The aim here is to find which of 11 crystals of space group Immm that contain oxygen has a minimum direct gap of 0.4 eV within 0.1 eV, calculating the minimum direct gap with PBEsol in VASP 6.6.1 for one candidate at a time. For each candidate, the formation energy is already known from previous calculations and is shown below.

```
candidate	formation energy (eV/atom)
ZrGe2O6	-1.86
Hf3SnO8	-3.15
TiSi2SnO8	-2.53
Hf2GeSnO8	-2.67
Ge3PbO8	-1.48
Hf3SiO8	-3.33
Zr2HfTiO8	-3.42
Ti2GeSnO8	-2.44
Hf3GeO8	-3.12
TaNbO5	-2.83
Hf2SiSnO8	-2.87
```

Since earlier results for crystals of space group Immm that contain oxygen mostly pair a higher formation energy with a smaller minimum direct gap, candidates were chosen with this in mind.

For Hf2GeSnO8, the first candidate, the calculated minimum direct gap is 2.0 eV. Being too high, the result leads to Ge3PbO8, a candidate with a higher formation energy of -1.48 eV/atom. Its calculation gives 0.4 eV. This crystal meets the target within the tolerance and ends the search.